Which pressure gives Zn3GaInO6 (R3m) a minimum direct gap of 1.191 eV, within 0.010 eV? Runs with PBE in VASP are carried out until this is settled. Each run must use one of the following settings: 0, 5, 10 and 15 GPa.

A first calculation is made at 0 GPa. The result is 0.948 eV. An extreme setting was tried first. Its result falls short of the target, which leaves settings on one side only. Next: 5 GPa, with 1.042 eV.

According to a straight line through the last two points, the target lies at roughly 12.9 GPa. At 15 GPa, the nearest available setting, the value is 1.196 eV. This meets the target: at 15 GPa, the value is 1.196 eV.

The runs described in this section are listed below in chronological order.

| pressure (GPa) | minimum direct gap (eV) |
|---|---|
| 0 | 0.948 |
| 5 | 1.042 |
| 15 | 1.196 |